Search over 9 crystals with the zinc-blende structure. Target lattice thermal conductivity at 300 K: 10.21 W/(m K) within 1.00 W/(m K). Each candidate is a separate PET-OMat-S calculation in UPET. The Debye temperature of each candidate is known from earlier calculations. The table below lists them.

```
candidate  elastic Debye temperature (K)
BP                               1020.91
InAs                              237.54
HgTe                              154.07
InSb                              175.08
CdTe                              153.36
AlSb                              279.12
ZnSe                              270.45
CdSe                              184.51
InBi                              116.11
```

Known trend for crystals with the zinc-blende structure: Debye temperature and lattice thermal conductivity at 300 K mostly rise together. The choice of candidates follows this. The search starts with ZnSe, which gives 15.96 W/(m K). The value is too high, so the search moves to a lower Debye temperature. CdSe has 184.51 K, and its result is 10.37 W/(m K). The target was 10.21 W/(m K). This crystal meets it. No further candidates are needed.